### Finding the biaxial strain in the (001) plane that gives GeSn (zinc blende) the wanted in-plane stress

For GeSn (zinc blende), which biaxial strain in the (001) plane gives an in-plane stress of 1.35 GPa within 0.20 GPa? Calculations with r2SCAN+D3(BJ) in GPAW answer this. Results can be obtained only for -1.6, -0.8, +0.8 and +1.6 %.

Run 1 at -1.6 % gives -1.66 GPa. It is known that more stretching needs more tensile stress. The value is too low, so -0.8 % is the next setting. It gives -0.80 GPa. The step was too small. Going further, to +0.8 %, gives 0.75 GPa. A straight line through the last two runs reaches the target at about +1.42 %. The nearest available setting is +1.6 %. It gives 1.46 GPa. This is within the tolerance. The search ends after four runs.